We determine, with PBE calculations in VASP, the share of In replaced by Al that brings the Young's modulus of In4As3P (Pmm2) to 94.28 GPa within 1.00 GPa. The available settings are limited to 25, 50, 75 and 100 %.

A first calculation at 100 % gives 104.47 GPa.

Settings on only one side remain after the first run, at an extreme setting, returned a value that is too high. Running 75 % next gives 94.30 GPa. The target value 94.28 GPa is reached within the tolerance, which ends the search.